The pressure required for GaAl3N4 (P-43m) to have a mean nearest-neighbour distance of 1.8865 Å, within a tolerance of 0.0030 Å, is found through a series of PBEsol calculations in Quantum ESPRESSO 7.5. Runs can be carried out at 0, 5, 10 and 20 GPa, and at no other setting.

The search begins at 0 GPa, where the result is 1.9027 Å. Physical reasoning fixes the next step. The present value is too high, and pressure usually brings the atoms closer together, so the search continues with 10 GPa, giving 1.8738 Å. A straight line through the last two runs reaches the target at about 5.6 GPa. The nearest available setting is 5 GPa, which gives 1.8875 Å. The result therefore matches the target of 1.8865 Å within the tolerance, and no further runs are needed.

The runs described above are listed below in the order in which they were performed.

| pressure (GPa) | mean nearest-neighbour distance (Å) |
|---|---|
| 0 | 1.9027 |
| 10 | 1.8738 |
| 5 | 1.8875 |